Which of the films with (11-20) faces has the wanted surface energy

The task: among 13 films with (11-20) faces, find a crystal with a surface energy of 0.409 J/m², within 0.080 J/m². MACE with MACE-MPA-0 calculates one candidate after another. The following table collects the mean nearest-neighbour distance of the candidates, as earlier calculations give it.

```
candidate         crystal structure   film  mean nearest-neighbour distance (Å)
AlInSbN(11-20)                 P3m1  3.9 Å                                 2.08
AlWN2(11-20)                   P3m1  4.5 Å                                 1.90
ScTaN2(11-20)              P6_3/mmc  4.6 Å                                 2.06
CoNiCu(11-20)                  P3m1  3.7 Å                                 2.38
Ge3Sn2C(11-20)                 P3m1  3.9 Å                                 2.25
ZrHfSe4(11-20)                 R-3m  7.5 Å                                 2.65
CuPt(11-20)                    R-3m  4.1 Å                                 2.59
CrMo3C2N2(11-20)              P-3m1  4.2 Å                                 2.01
ZnCdHgS3(11-20)                P3m1  8.0 Å                                 2.43
GaInAs2(11-20)                  R3m  6.2 Å                                 2.51
ScAlN2(11-20)                  R-3m  6.0 Å                                 1.96
MgZnCdTe3(11-20)               P3m1  9.1 Å                                 2.72
Ca2BrN(11-20)                  R-3m  3.7 Å                                 2.43
```

Among films with (11-20) faces, a larger mean nearest-neighbour distance mostly goes with a lower surface energy, as earlier results show. The search uses this to choose its candidates. The first candidate, AlWN2(11-20), gives 1.555 J/m². A larger mean nearest-neighbour distance should bring the value down, so we try Ge3Sn2C(11-20) (2.25 Å) and find 0.583 J/m². A linear estimate gives a mean nearest-neighbour distance of about 2.31 Å. CoNiCu(11-20) comes nearest among the remaining candidates, with 2.38 Å, and its result is 2.100 J/m². CoNiCu(11-20) does not follow the rule of thumb: its result lies further from the target, so more than the mean nearest-neighbour distance matters. A larger mean nearest-neighbour distance should bring the value down, so we try MgZnCdTe3(11-20) (2.72 Å) and find 0.202 J/m². A straight line through the last two results puts the target at a mean nearest-neighbour distance of about 2.68 Å. Among the crystals left, ZrHfSe4(11-20) comes nearest with 2.65 Å, and it gives 0.381 J/m². This value meets the target of 0.409 J/m², so the search has found its crystal.